I looked for the biaxial strain in the (001) plane that brings the mean nearest-neighbour distance of Ba2Tl2CuO6 (Cmce) to 2.125 Å, within 0.001 Å, using PET-MAD-S 1.6 in UPET and trying one setting after another. Runs are possible only at -2.4, -1.6, -0.8 and 0 %, so that is the set of settings to choose from.

My starting point was -1.6 %, and the result there was 2.122 Å. The value so far was too low, and since stretching a crystal usually moves its atoms apart, the next setting had to lie on the side that corrects this. I chose 0 %, which gave 2.128 Å. A straight line through the last two runs reaches the target at about -0.80 %, and the nearest setting available is -0.8 %, which gave 2.125 Å. This run, at -0.8 %, gave 2.125 Å, which is close enough to 2.125 Å, and so three runs were enough.